Screening crystals that contain boron for a target band gap

For 10 crystals that contain boron, the band gap is computed candidate by candidate with BLYP in SIESTA until one reaches 1.43 eV within 0.08 eV. All structures had been relaxed with r2SCAN prior to these calculations. For guidance, the already known mean atomic mass of the candidates is tabulated below.

\begin{tabular}{lr}
\hline
candidate & mean atomic mass (u) \\
\hline
Sc3Al3GaIn4BN12 (P3) & 38 \\
B2SbN (R3m) & 39 \\
V6BC3 (Amm2) & 35 \\
Mo6BC3 (Amm2) & 62 \\
B2SbP (R3m) & 44 \\
La3Ru8B6 (Fmmm) & 76 \\
Sc3Al3Ga2In3BN12 (P3) & 37 \\
Sc3Al3Ga5BN12 (P31m) & 31 \\
Sc3Al3Ga3In2BN12 (P3) & 35 \\
Sc3Al3In5BN12 (P31m) & 40 \\
\hline
\end{tabular}

Earlier results for crystals that contain boron show that a higher mean atomic mass mostly accompanies a smaller band gap. This trend guides the choice of candidates.

Initial candidate: La3Ru8B6, with 0.00 eV. The last value lies below the target. Moving to a lower mean atomic mass, Mo6BC3 (62 u) is calculated, and 0.00 eV is obtained. The result is too low. Next is a crystal with a lower mean atomic mass: Sc3Al3In5BN12, with 40 u. It gives 1.20 eV. The value falls short of the target. Sc3Al3Ga2In3BN12, whose mean atomic mass is lower at 37 u, is calculated next. It gives 1.47 eV. This crystal meets the criterion. The search ends after four runs.